## Adjusting strain along [100] under uniaxial stress to reach a set minimum direct gap for Al2GaInN4 (Pm)

Calculations with PBEsol in ABINIT serve to determine the strain along [100] under uniaxial stress at which Al2GaInN4 (Pm) reaches a minimum direct gap of 1.601 eV, within 0.008 eV. Calculations can be carried out only at the following settings: -0.75, 0, +0.75 and +1.5 %.

The first run, at +1.5 %, gives 1.485 eV. Because the opening run used the extreme setting and fell short of the target, the remaining options all lie on one side of it. Next in line is +0.75 %, with a result of 1.544 eV. Drawing a straight line through the last two results points to about +0.03 %. At 0 %, the nearest setting available, the result is 1.602 eV. This meets the target of 1.601 eV within the tolerance, and no further runs are needed after three runs.